We want to know the share of Sn replaced by Ge for which the formation energy of Sn2Bi2O7 (Fd-3m) comes to -1.411 eV/atom within 0.003 eV/atom. Calculations with PBE, carried out in GPAW 26.7.0, will tell us. Keep in mind that runs are available only at 0, 25, 50, 75 and 100 %, so the answer has to be one of these values.

A first run at 25 % gives a value of -1.443 eV/atom. Because the result is too low and a single run says nothing about the direction, we add a run at 0 %. The result is -1.458 eV/atom.

Fitting a straight line through the last two runs, we expect the target at about 78 %, so the next run is at 75 %, the nearest possible setting. It gives -1.412 eV/atom. This is close enough to -1.411 eV/atom, so the answer is 75 %, where we obtain -1.412 eV/atom. The search took three runs.

The table below lists every run described above, in the order in which it was carried out.

<table>
<tr><th>share replaced (%)</th><th>formation energy (eV/atom)</th></tr>
<tr><td>25</td><td>-1.443</td></tr>
<tr><td>0</td><td>-1.458</td></tr>
<tr><td>75</td><td>-1.412</td></tr>
</table>